Candidates: 16 crystals of space group Pn-3m. Target: a density of 1.9 g/cm³, within 0.3 g/cm³. Method PBE, code unnamed, one candidate per run.

The following table gives the known mean atomic mass of every candidate.

| candidate | mean atomic mass (u) |
|---|---|
| Y2F | 65.60 |
| B2N | 11.88 |
| KI2 | 97.63 |
| Pb2O | 143.47 |
| Mo2Sb | 104.55 |
| Li2Ru | 38.32 |
| B2Te | 49.74 |
| Cu2O | 47.70 |
| TiTa2 | 136.59 |
| Fe2Sb | 77.82 |
| Tl2Ge | 160.46 |
| Li2ZnO2 | 22.25 |
| Si2Se | 45.05 |
| GaSb2 | 104.41 |
| Pb2Se | 164.46 |
| Li3O2 | 10.56 |

The choice follows a trend seen in earlier results for crystals of space group Pn-3m: where the mean atomic mass is higher, the density is mostly higher. Run 1 is Li2Ru. Its density is 2.4 g/cm³. This is too high, so the next candidate has a lower mean atomic mass: Li2ZnO2, with 22.25 u. It gives 3.6 g/cm³. Contrary to the rule of thumb, Li2ZnO2 is further from the target than the previous candidate. The mean atomic mass is not the only factor. To bring the value down, Li3O2 is taken next, with a lower mean atomic mass of 10.56 u. It gives 1.9 g/cm³. This is the crystal sought, and the search ends.